At which pressure does the volume per atom of NbSi3Ge2C2 (Amm2) come to 14.6 Å³? We accept results within 0.1 Å³. The calculations use PBEsol in Quantum ESPRESSO 7.5. The runs are limited to 0, 2.5, 5 and 10 GPa.

The first result, at 0 GPa, is 15.6 Å³. It is known that pressure lowers the volume per atom. The current value is too high, so the next setting was 5 GPa. This run gave 15.0 Å³. A linear estimate from the last two runs gives about 8.3 GPa. The closest setting we have is 10 GPa. The run there gives 14.5 Å³. This result is within the tolerance. The search took three runs in total.

Here are all the runs, from first to last.

```
pressure (GPa)  volume per atom (Å³)
0                               15.6
5                               15.0
10                              14.5
```